To identify which of 8 sheets that contain bismuth had a minimum direct gap of 3.05 eV within 0.03 eV, the candidates were calculated individually with PBEsol+D3(BJ) in SIESTA 5.4.2.

Earlier calculations had already provided the mean nearest-neighbour distance for each candidate, as shown below.

| candidate | form | mean nearest-neighbour distance (Å) |
|---|---|---|
| Bi2S3 | turned 180°, S over Bi | 2.770 |
| Bi3SbTe6 | 2 layers | 3.048 |
| BiSbTe2Se | 3 layers | 2.974 |
| BiSbTe3 | single layer | 3.042 |
| Bi2Te3 | 3 layers | 3.083 |
| Bi2Se3 | 2 layers | 2.894 |
| LiBiBr2Cl2 | 2 layers | 2.658 |
| BiSbSe3 | single layer | 2.861 |

In earlier results for sheets that contain bismuth, crystals whose mean nearest-neighbour distance was larger mostly had a smaller minimum direct gap. Candidates were chosen with this in mind.

1. The search began with Bi2Se3, which gave a minimum direct gap of 0.55 eV.
2. As the value fell short of the target, the next candidate was LiBiBr2Cl2, whose mean nearest-neighbour distance was smaller at 2.658 Å. The result was 3.05 eV.

The crystal was therefore the one sought, and the search concluded.